We want the biaxial strain in the (100) plane at which Zr2TeN (Pmm2) has a density of 7.2 g/cm³. A deviation of up to 0.1 g/cm³ is acceptable. The calculations use PBE in SIESTA 5.4.2. Runs are available only at -3, -1.5, 0, +1.5 and +3 %.

At +1.5 %, the first run yields 7.0 g/cm³. So far the value is too low. We know that stretching a crystal usually lowers its density. The search therefore moves to -1.5 %. The result is 7.4 g/cm³. The last two runs define a straight line. That line hits the target at roughly 0.0 %. The run at 0 %, the nearest setting, gives 7.2 g/cm³. The result is close enough to 7.2 g/cm³. The search is complete after three runs.